**Search of crystals that contain aluminium for a given formation energy**

The 12 crystals that contain aluminium are searched for a formation energy of -2.46 eV/atom, within 0.09 eV/atom, by calculating one candidate at a time with PBE in VASP. For each candidate, the mean nearest-neighbour distance from earlier calculations is as follows.

| candidate | structure | mean nearest-neighbour distance (Å) |
|---|---|---|
| Sc3Al3In2N8 | Pm | 1.99 |
| TaAl | Cmmm | 2.83 |
| AlCl3 | Cmcm | 2.35 |
| AlInTe2 | R-3m | 2.98 |
| ZrHfAlAsTe2 | Pmm2 | 2.83 |
| Al3AsP2O12 | C2 | 1.62 |
| TiAl4C4 | P-3m1 | 2.02 |
| AlCu3 | Fm-3m | 2.54 |
| AlGa2In3Sb6 | P3m1 | 2.76 |
| VMnAlCo | F-43m | 2.48 |
| Gd2ScAlO6 | P4/mmm | 2.06 |
| Al5CoNi3Ru | Amm2 | 2.50 |

Earlier results for crystals that contain aluminium show that a larger mean nearest-neighbour distance mostly goes with a higher formation energy. This guides the choice among the candidates.

1. AlCl3 comes first and gives -1.38 eV/atom.
2. This is too high, so a crystal with a smaller mean nearest-neighbour distance comes next: Sc3Al3In2N8, with 1.99 Å. It gives -1.05 eV/atom.
3. Contrary to the rule of thumb, the value for Sc3Al3In2N8 departs from the target. Other factors than mean nearest-neighbour distance matter, and the search goes on. To bring the value down, Al3AsP2O12 with a smaller mean nearest-neighbour distance (1.62 Å) is calculated next: -2.44 eV/atom.

With the result inside the tolerance of the target, this crystal is the one sought. The search took three runs.